This search looks for the biaxial strain in the (0001) plane that brings the density of GaIn3Se3S (P3m1) to 5.22 g/cm³ within 0.01 g/cm³, using CP2K 2026.2 with PBE+D3(BJ). The settings available for a run are -1, -0.5, 0, +0.5 and +1 %, and nothing in between.

The first run, at 0 %, gives 5.14 g/cm³.

The current result is too low. It is known that stretching a crystal usually lowers its density, so the search continues with -1 %. This gives 5.21 g/cm³.

The result falls within the tolerance, which completes the search.